### Share of Nb replaced by Ta as a control parameter for the band gap of Nb2O5 (C2/c)

At which share of Nb replaced by Ta does the band gap of Nb2O5 (C2/c) come to 3.53 eV, within 0.04 eV? This is determined from r2SCAN calculations carried out in the unnamed plane-wave code. Prior to these calculations, all structures were relaxed with PBEsol. Only the settings 0, 25, 50, 75 and 100 % are accessible to the calculations.

A first calculation at 50 % gives 3.29 eV. The value falls short of the target. Since one run does not indicate the direction of change, a second calculation is made at 25 %. It gives 3.14 eV. A linear estimate from the last two runs gives about 90 %. Since 100 % is the nearest available setting, it is used next, yielding 3.64 eV. A straight line through the last two runs reaches the target at about 83 %. The nearest available setting, 75 %, gives 3.43 eV. The target, 3.53 eV, lies between the results for 75 % and 100 %, which are neighbouring settings, but neither result is within the tolerance. The closest is 75 %, with 3.43 eV. A linear interpolation between the two results reaches the target at about 87 %.